## Searching crystals of space group Immm for a target minimum direct gap

The aim is to find, among 14 crystals of space group Immm, one with a minimum direct gap of 2.157 eV (tolerance 0.100 eV). Candidates are calculated one by one using HSE06 in VASP. Before these calculations, all geometries had been optimised using r2SCAN. The mean atomic mass of each candidate is already known and is listed below.

| candidate | mean atomic mass (u) |
|---|---|
| ZrHf2O6 | 60 |
| Ca5Se4S | 55 |
| ZrSi3O8 | 25 |
| TiSi3O8 | 22 |
| Mg3Zn2O5 | 28 |
| Si2GeSnO8 | 31 |
| ScIn2N3 | 53 |
| Sr2PdO3 | 55 |
| Y2AlN3 | 41 |
| Sc2TeS2 | 56 |
| ZrTi3O8 | 30 |
| SnPb2Se3 | 128 |
| ZrSi2O6 | 27 |
| HfSi2GeO8 | 36 |

Earlier work on crystals of space group Immm suggests that their mean atomic masses and minimum direct gaps mostly move in opposite directions, a higher mean atomic mass going with a smaller minimum direct gap. That guided the selection here.

Starting with ScIn2N3, the calculated minimum direct gap is 2.379 eV. The value is above the target, so Sc2TeS2 is chosen for its higher mean atomic mass of 56 u. Its result is 2.195 eV. The result lies within the tolerance, which makes this the crystal being looked for.